Using PBEsol in Quantum ESPRESSO, we calculate the ionisation energy of 14 films with (10-10) faces one at a time until we find one that reaches 4.2 eV within 0.2 eV. The table below gives the band gap of every candidate, taken from earlier calculations.

| candidate | crystal structure | film | band gap (eV) |
|---|---|---|---|
| SiO2(10-10) | P3_121 | 5.7 Å | 3.5 |
| LaScO3(10-10) | P6_3/mmc | 6.5 Å | 3.6 |
| AlN(10-10) | wurtzite | 16.2 Å | 2.8 |
| Ga2SbP(10-10) | – | 8 Å, P at the surface | 0.6 |
| MgO(10-10) | P6_3/mmc | 9.1 Å | 3.1 |
| MgZn5O6(10-10) | P31m | 9.7 Å | 1.6 |
| Sr4Se3S(10-10) | R-3m | 6.3 Å | 1.1 |
| NaLaTe2(10-10) | R-3m | 4.0 Å | 0.6 |
| Sc2GaN3(10-10) | – | 8 Å, Sc at the surface | 0.8 |
| Sc2GaInO6(10-10) | P-3m1 | 11.7 Å | 2.0 |
| Li2ZrF6(10-10) | P-31m | 12.9 Å | 6.8 |
| AlGa5N6(10-10) | P31m | 4.8 Å | 1.4 |
| Al3GaIn2N6(10-10) | – | 9 Å, In at the surface | 1.2 |
| SrNiO3(10-10) | P6_3mc | 4.6 Å | 1.0 |

Since earlier results for films with (10-10) faces mostly pair a larger band gap with a higher ionisation energy, we can use the band gap to steer the search among these candidates.

The first candidate is SrNiO3(10-10), and the calculation gives an ionisation energy of 3.9 eV. To raise the result, a candidate with a larger band gap is selected: Al3GaIn2N6(10-10) (1.2 eV), giving 5.2 eV. As the last result is too high, we pick Sr4Se3S(10-10), whose band gap of 1.1 eV is smaller, and find 4.3 eV. With this result inside the tolerance, we have found the crystal we were looking for.